# Search for the share of Ag replaced by Na at which Ag2GeS3 (Cmc2_1) reaches a target volume per atom

The volume per atom of Ag2GeS3 (Cmc2_1) is to reach 24.7 Å³, within 0.1 Å³, by choice of the share of Ag replaced by Na. Runs use MACE-MPA-0 in MACE. The settings open to calculation are 0, 25, 50, 75 and 100 %, and no others.

At 0 % the result is 23.2 Å³.

The result of the first run, made at an end of the range, is too low. Only settings on one side are left, and 50 % comes next, giving 24.6 Å³.

The result is within the tolerance, and the search stops.